A Fermi velocity of 4.00 ×10⁵ m/s, with a tolerance of 0.09 ×10⁵ m/s, is to be found among 12 crystals of three elements. Each candidate is calculated separately with PBE in ABINIT.

From earlier calculations, volume per atom is available for every candidate and is given in the table below.

| candidate | structure | volume per atom (Å³) |
|---|---|---|
| TiCu2Ag | Heusler | 14.454 |
| TiZnAg2 | Heusler | 16.582 |
| HfTiMo2 | P2/m | 17.202 |
| Ti2CN | Pmm2 | 10.319 |
| MnPtAs | half-Heusler | 18.151 |
| HfWN2 | P-6m2 | 10.964 |
| NiRu2Mo | P-6m2 | 13.741 |
| Nb2CN | P3m1 | 13.750 |
| NbRuSi | half-Heusler | 17.214 |
| HfAgSn | half-Heusler | 25.123 |
| AlCu2Ru | F-43m | 12.949 |
| TiAlRu2 | P4/mmm | 14.121 |

Previous results on crystals of three elements were used as a guide. For these, a larger volume per atom has mostly been accompanied by a higher Fermi velocity.

For HfWN2, taken as the first candidate, 2.66 ×10⁵ m/s is obtained. This is too low, so a crystal with a larger volume per atom is taken next: TiCu2Ag, with a volume per atom of 14.454 Å³. It gives 3.24 ×10⁵ m/s. The linear estimate based on the last two points gives a volume per atom of about 19.027 Å³. Among the candidates not yet calculated, MnPtAs is closest at 18.151 Å³. It gives 6.24 ×10⁵ m/s. From a straight line through the two most recent results, a volume per atom of about 15.391 Å³ is expected to meet the target. TiZnAg2, with 16.582 Å³, is nearest among those left and yields 4.04 ×10⁵ m/s. The result lies within tolerance, so this is the crystal being searched for.